For Cu3AuSn4 (P2/m), the pressure is sought that brings the lattice parameter a to 5.13 Å, within 0.01 Å, using PBE calculations in SIESTA 5.4.2. Calculations are available only at 0, 1.5, 3 and 4.5 GPa.

A first calculation at 0 GPa returns 5.22 Å. It is known that pressure usually shortens the lattice parameters. The value so far is too high, so the search continues with 3 GPa, which yields 5.16 Å. By a linear estimate the target lies at about 4.5 GPa. The run at 4.5 GPa, the nearest setting, gives 5.13 Å. This matches the target within the tolerance. The search ends here, after three runs.